## Selecting from crystals of three elements by band gap

Among 11 crystals of three elements, the aim is a band gap of 1.13 eV within 0.10 eV. Candidates are calculated one after another with G0W0@PBE in VASP 6.6.1. Geometries come from an earlier relaxation with PBEsol. The following table lists the known mean atomic mass of every candidate.

| candidate | structure | mean atomic mass (u) |
|---|---|---|
| Al2PbTe4 | I422 | 110.2 |
| ScInO3 | R3c | 41.6 |
| LiSbTe2 | R-3m | 96.0 |
| CaLiP | P-62m | 26.0 |
| TiGeO3 | cubic perovskite | 33.7 |
| Al5InAs6 | P3m1 | 58.3 |
| MgSiP2 | I-42d | 28.6 |
| CaCd2P2 | P-3m1 | 65.4 |
| GaInO3 | R3c | 46.5 |
| LiGaC | half-Heusler | 29.6 |
| SiGeO4 | P2_12_12 | 27.5 |

In earlier results for crystals of three elements, those with a higher mean atomic mass were mostly the ones with a smaller band gap. This is used to pick the next candidate.

A first calculation, for SiGeO4, yields a band gap of 5.74 eV. Since the result is too high, the next candidate has a higher mean atomic mass. Al2PbTe4, with 110.2 u, gives 1.09 eV. With this crystal found, the search is complete after two runs.